Which of these 13 crystals that contain hafnium has a formation energy of -0.58 eV/atom, to within 0.10 eV/atom? We work through them one at a time with PBE in GPAW. The following table collects the mean nearest-neighbour distance of the candidates from earlier calculations.

\begin{tabular}{lr}
\hline
candidate & mean nearest-neighbour distance (Å) \\
\hline
HfTiSnN3 (P3m1) & 2.208 \\
HfSi2GeN4O2 (P1) & 1.751 \\
ZrHfSi2 (Cmmm) & 2.728 \\
HfTa4NbC4 (C2/m) & 2.197 \\
HfH2 (fluorite) & 2.049 \\
Zr2HfSiO8 (I-4) & 1.899 \\
HfTiSi3Ge (C2) & 2.624 \\
Ba2Hf3PbO9 (P4/mmm) & 2.269 \\
HfTiNb2Ge8 (C222) & 2.663 \\
Hf2Au (I4/mmm) & 2.986 \\
ZrHf2TiO8 (P-4m2) & 2.035 \\
Zr2HfTiSi8 (Cm) & 2.553 \\
HfHClO (Pmm2) & 1.724 \\
\hline
\end{tabular}

To pick candidates we lean on earlier results for crystals that contain hafnium: those with a larger mean nearest-neighbour distance mostly have a higher formation energy. We begin with ZrHf2TiO8 and obtain -3.25 eV/atom. To bring the value up we choose a larger mean nearest-neighbour distance: Hf2Au has 2.986 Å and gives -0.45 eV/atom. Above target, so we go to ZrHfSi2, whose mean nearest-neighbour distance is smaller at 2.728 Å. Result: -0.51 eV/atom. This is close enough to the target of -0.58 eV/atom, and the search ends with this crystal after three runs.